The task is to find, among 9 crystals that contain aluminium, a crystal with a lattice thermal conductivity at 300 K of 15 W/(m K), give or take 1 W/(m K). Calculations with PET-OMat-S+D3(BJ), carried out in UPET, are made for one candidate after another.

The mean atomic mass is already known for every candidate, and the table below lists it.

```
candidate    structure  mean atomic mass (u)
Al5InSb6          C222                 81.69
AlSb       zinc blende                 74.37
Al3InSb4         I-42m                 85.35
Al2InSbP2         Imm2                 58.75
Al2O3             R-3c                 20.39
Al3InP4          I-42m                 39.96
AlBPN             P3m1                 20.69
Al3InAs4         I-42m                 61.93
AlInAs2          P-4m2                 72.91
```

For crystals that contain aluminium, earlier results suggest that the mean atomic mass and the lattice thermal conductivity at 300 K tend to move in opposite directions: a higher mean atomic mass mostly comes with a lower lattice thermal conductivity at 300 K. This guides the choice of candidates.

Taking AlInAs2 first, we obtain 20 W/(m K).

That result is too high, so a crystal with a higher mean atomic mass comes next: AlSb, whose mean atomic mass is 74.37 u. It gives 42 W/(m K).

The result for AlSb moved away from the target, against the rule of thumb, so the mean atomic mass is clearly not all that counts. The search continues nonetheless. Since the value lies above the target, we turn to a crystal with a higher mean atomic mass, namely Al3InSb4 with 85.35 u, and obtain 15 W/(m K).

Because this result meets the target of 15 W/(m K) within the tolerance, this crystal is the one the search was after.